The question: at which biaxial strain in the (100) plane does the volume per atom of Cs2PNO6 (Pm) reach 22.274 Å³, within 0.040 Å³? We answer it with PBEsol calculations in GPAW 26.7.0. Runs are possible only at -2, -1, 0, +1 and +2 %.

The search begins at +2 %, where the value is 22.706 Å³. We try 0 % next, because the value is too high and stretching a crystal usually gives it more volume. The run gives 22.373 Å³. The last two runs define a straight line. It meets the target at roughly −0.6 %. At −1 %, the nearest setting, we get 22.198 Å³. The neighbours −1 % and 0 % enclose the target of 22.274 Å³. Still, neither result is within the tolerance. The best available setting is −1 %, with 22.198 Å³. A linear estimate places the target at roughly −0.6 %.